Candidates among films with (100) faces that contain chlorine for a required electron affinity

Among 9 films with (100) faces that contain chlorine, the one with an electron affinity of 2.079 eV, within 0.100 eV, was sought. The electron affinity was calculated for one candidate at a time with r2SCAN in VASP 6.6.1. The band gap of each candidate, as known from earlier calculations, is listed in the following table.

```
candidate,crystal structure,film,band gap (eV)
K5Br2Cl3(100),C2/m,19.9 Å,4.42
YClO(100),P4/nmm,9.7 Å,4.88
CsCrCl3(100),C2/m,12.4 Å,0.85
ZrBN2Cl(100),I-4m2,7.8 Å,2.72
SrBiClO2(100),Cmcm,8.5 Å,2.04
SrCl2(100),Pnnm,9.9 Å,5.74
LaClO(100),P4/nmm,12.4 Å,4.60
BaClF(100),P4/nmm,6.5 Å,5.34
InCl(100),Cmcm,8.6 Å,2.01
```

Earlier results for films with (100) faces that contain chlorine show that those with a larger band gap mostly have a smaller electron affinity. This relation was used to guide the choice of candidates. The search was begun with CsCrCl3(100), for which 2.714 eV was obtained. A crystal with a larger band gap was needed after this high value, and InCl(100), at 2.01 eV, was calculated, giving 3.288 eV. For InCl(100), the value departed from the target, showing that the band gap is not all that matters. The search went on. A crystal with a larger band gap was needed after this high value, and K5Br2Cl3(100), at 4.42 eV, was calculated, giving 2.139 eV. Since the result corresponds to the target of 2.079 eV, this crystal was taken as the one sought.